### The maximum zone-centre phonon frequency without LO shift of crystals that contain sulfur and the search for a match

Which of 11 crystals that contain sulfur has a maximum zone-centre phonon frequency without LO shift of 477 cm⁻¹, within 20 cm⁻¹? We calculate the maximum zone-centre phonon frequency without LO shift for one candidate at a time, with WC in GPAW.

For each candidate, the mean nearest-neighbour distance comes from earlier calculations. They are listed here.

```
candidate,mean nearest-neighbour distance (Å)
Sr4SeS3 (Pm-3m),3.02
ZrSiS (P4/nmm),2.59
Pb4SeS3 (Pm-3m),2.98
PtS (P4_2/mmc),2.31
ZnBeS2 (P3m1),2.16
CdS (wurtzite),2.52
LaS (rock salt),2.91
PbS (rock salt),2.95
LiAlS2 (P3m1),2.23
K2S (antifluorite),3.18
CdS (rock salt),2.70
```

Earlier results for crystals that contain sulfur show a pattern. Those with a larger mean nearest-neighbour distance mostly have a lower maximum zone-centre phonon frequency without LO shift. This guides the choice of the next candidate.

The search begins with ZnBeS2. The calculation gives 564 cm⁻¹.

Too high. LiAlS2 has a larger mean nearest-neighbour distance, namely 2.23 Å, so it comes next. It gives 564 cm⁻¹.

The result is above the target. We turn to a crystal with a larger mean nearest-neighbour distance: PtS, at 2.31 Å. Its result is 472 cm⁻¹.

This crystal is the one that was sought, and the search stops.